We look for the biaxial strain in the (0001) plane at which the density of LiAlSn2O6 (R3) reaches 5.563 g/cm³, within 0.010 g/cm³, and answer this with PBEsol calculations in VASP. We restrict the search to -1.2, 0, +1.2 and +2.4 %, since the setup allows runs at these settings only.

We start at 0 % and get 5.752 g/cm³. The last run leaves the value too high. It is known that stretching a crystal usually lowers its density. Accordingly, the next run takes +1.2 %, giving 5.658 g/cm³. A linear estimate from the last two runs puts the target near +2.4 %. We run the nearest available setting, +2.4 %, and get 5.566 g/cm³. This lies within the tolerance, and the search closes after three runs.

All runs so far appear in the following table in the order in which they were made.

| strain (%) | density (g/cm³) |
|---|---|
| 0 | 5.752 |
| 1.2 | 5.658 |
| 2.4 | 5.566 |